# Tuning the density of MnSb (NiAs type) by varying the share of Sb replaced by As

For MnSb (NiAs type), find the share of Sb replaced by As that gives a density of 7.03 g/cm³, within 0.02 g/cm³. Method PET-OMat-S, program UPET 0.3.1. The settings are limited to 0, 25, 50, 75 and 100 %.

First run at 25 %: 7.17 g/cm³. Too high. A second run at 50 % shows which way to go. It gives 7.03 g/cm³. This is within tolerance, and the search ends after two runs.